Screening crystals that contain antimony by mean nearest-neighbour distance

The aim was to find, among 9 crystals that contain antimony, one whose mean nearest-neighbour distance is 2.43 Å to within 0.05 Å, calculating candidates one after another with WC in GPAW.

We already had the mean atomic mass of each candidate, listed here.

```
candidate	structure	mean atomic mass (u)
Al4Sb2AsP	I-4	57.2
Al2SbP	P4/mmm	51.7
B3SbP2	Imm2	36.0
K2Hg2BiSb	P-6m2	135.0
GaBSbN	P3m1	54.1
ZnSnSb2	I-42d	106.9
BSbO4	I-4	32.8
Ga4SbP3	P-43m	61.7
KCdSb	P4/nmm	91.1
```

Earlier results for crystals that contain antimony show that those with a higher mean atomic mass mostly have a larger mean nearest-neighbour distance, which guides the choice among these candidates. Starting with B3SbP2, we obtain 1.99 Å. As this falls short of the target, we moved to Ga4SbP3, a crystal with a higher mean atomic mass (61.7 u), which gives 2.42 Å. That is close enough to the target, 2.43 Å, and the search ends with this crystal after two runs.